The task is to find which of 15 crystals of space group P3m1 that contain carbon has a bulk modulus of 211 GPa, within 7 GPa. We calculate the bulk modulus one candidate at a time with PET-OMAD-S in UPET. For each candidate, the formation energy is known from earlier calculations and appears in the following table.

```
candidate    formation energy (eV/atom)
Ge9Sn4C3                           0.46
ZrHf2BC2                          -0.79
TaNb2WC2                          -0.46
Si5Ge3PbC3                         0.45
Si4PbC5                            0.24
Ta2VMoC2                          -0.50
Hf2VCN2                           -1.42
TaSi5C6                           -0.13
Zr2MoC2N                          -0.88
Si4Ge3Pb2C3                        0.61
ZrWC                              -0.41
Hf5NbAl2C4                        -0.81
GeSn2Pb4C                          0.62
ZrHf2CN2                          -1.69
Ta4NbWC6                          -0.53
```

Earlier results show a trend within crystals of space group P3m1 that contain carbon. A higher formation energy mostly comes with a lower bulk modulus, which points to the next candidate.

The first calculation, for Hf2VCN2, returns a bulk modulus of 249 GPa.

Above target. Next comes Zr2MoC2N, with a higher formation energy (-0.88 eV/atom), and the result is 256 GPa.

The value for Zr2MoC2N goes the wrong way despite its formation energy. The rule of thumb has limits, and the search carries on. To bring the value down, we pick a crystal with a higher formation energy, TaNb2WC2 at -0.46 eV/atom. It gives 226 GPa.

The linear estimate from the last two results points to a formation energy near -0.25 eV/atom. We take TaSi5C6 (-0.13 eV/atom), the nearest of those left, and get 209 GPa.

That value meets the target, which identifies this crystal and ends the search.